We look for an elastic constant C11 of 343.4 GPa, within 9.0 GPa, among 10 crystals of space group R-3. One crystal is calculated at a time. The method is PET-OMAD-S, and the program is UPET 0.3.1. The following values of the volume per atom were calculated earlier. There is one per candidate.

| candidate | volume per atom (Å³) |
|---|---|
| ZrTiTa12 | 17.8 |
| La2ZnNiSe6 | 21.8 |
| La2ZnNiS6 | 19.1 |
| MgSnO3 | 11.3 |
| MgSiO3 | 8.8 |
| In6MoO12 | 12.3 |
| MgNiO3 | 9.3 |
| MgGeO3 | 9.8 |
| AlInSe3 | 22.8 |
| NaNbO3 | 12.9 |

Among crystals of space group R-3, a larger volume per atom usually goes with a lower elastic constant C11. The search uses this to pick the next candidate.

First, AlInSe3 is calculated. It gives 118.1 GPa. The last result is too low. A smaller volume per atom should help, so MgSnO3 (11.3 Å³) is calculated. It gives 282.6 GPa. This lies below the target. Next is MgSiO3, whose volume per atom is smaller, at 8.8 Å³. Its result is 427.2 GPa. From a straight line through the last two results, the volume per atom should be about 10.2 Å³. MgGeO3, with 9.8 Å³, is the nearest one left. It gives 347.6 GPa. This matches the target of 343.4 GPa within the tolerance. The search ends with this crystal.